## Determination of the biaxial strain in the (0001) plane that gives Cd5Sn (R32) the required volume per atom

The aim is to find the biaxial strain in the (0001) plane at which the volume per atom of Cd5Sn (R32) reaches 21.8 Å³, within 0.1 Å³. This is determined by calculations with PBEsol in GPAW. Runs can be carried out at -1, 0, +1 and +2 % only.

Starting at 0 %, the value obtained is 22.1 Å³.

The present value is too high. As stretching a crystal usually gives it more volume, the appropriate next setting is −1 %. The calculation at this setting gives 21.8 Å³.

The result matches the target within the tolerance, and the workflow stops after two runs.